## The biaxial strain in the (0001) plane at which Mo2TeSeS2 (P3m1) reaches a target density

The aim is to find the biaxial strain in the (0001) plane at which the density of Mo2TeSeS2 (P3m1) reaches 6.82 g/cm³, to within 0.02 g/cm³. The density is calculated with PET-OMat-S+D3(BJ) in UPET. Calculations are available only at the following settings: -2.4, -1.2, 0, +1.2 and +2.4 %.

The first run, at 0 %, gives 6.58 g/cm³. As the result to date is too low, and because stretching a crystal usually lowers its density, the search moves to -1.2 %. This gives 6.70 g/cm³. On a straight line through the two latest runs, the target falls at about -2.4 %. At -2.4 %, the nearest setting, the value is 6.82 g/cm³. As this falls within the tolerance, the search is complete.

The complete record of these runs follows, arranged in the order in which they were performed.

```
strain (%)  density (g/cm³)
0                      6.58
-1.2                   6.70
-2.4                   6.82
```